The task is to find, among 10 films with (0001) faces, a crystal with a work function of 4.760 eV, to within 0.070 eV, calculating one candidate at a time with PBE in Quantum ESPRESSO.

Earlier calculations provide the mean nearest-neighbour distance for all of the candidates, collected in this table:

| candidate | crystal structure | film | mean nearest-neighbour distance (Å) |
|---|---|---|---|
| AgAu2(0001) | – | 7 Å, Au at the surface | 2.917 |
| NiIrRu(0001) | – | 13 Å, Ru at the surface | 2.556 |
| NiIr2(0001) | – | 13 Å, Ir at the surface | 2.578 |
| Li2AgBi(0001) | – | 8 Å, Ag at the surface | 2.673 |
| GeSnCl(0001) | – | 7 Å, H-capped, Cl at the surface | 2.400 |
| Pb(0001) | hcp | 11.7 Å | 3.448 |
| Cd2Pb3(0001) | – | 15 Å, Cd at the surface | 3.456 |
| Cd(0001) | hcp | 7.9 Å | 3.032 |
| CoCuAu(0001) | – | 13 Å, Au at the surface | 2.520 |
| GaCu3(0001) | P6_3/mmc | 6.4 Å | 2.614 |

For films with (0001) faces, earlier results show that the mean nearest-neighbour distance and the work function mostly move in opposite directions, with a larger mean nearest-neighbour distance going along with a smaller work function, and that guides the search.

Our first pick is NiIrRu(0001). It comes out at 5.266 eV. The result is too high, so a crystal with a larger mean nearest-neighbour distance comes next: Li2AgBi(0001), with a mean nearest-neighbour distance of 2.673 Å. It gives 3.321 eV. The linear estimate from the last two results is a mean nearest-neighbour distance of about 2.586 Å. Of those left, NiIr2(0001) is nearest, with 2.578 Å, and it comes out at 5.522 eV. Drawing a straight line through the last two points, the target should sit near a mean nearest-neighbour distance of 2.611 Å. The closest remaining candidate is GaCu3(0001), at 2.614 Å, which gives 4.736 eV. That settles it: this crystal is the one we were looking for.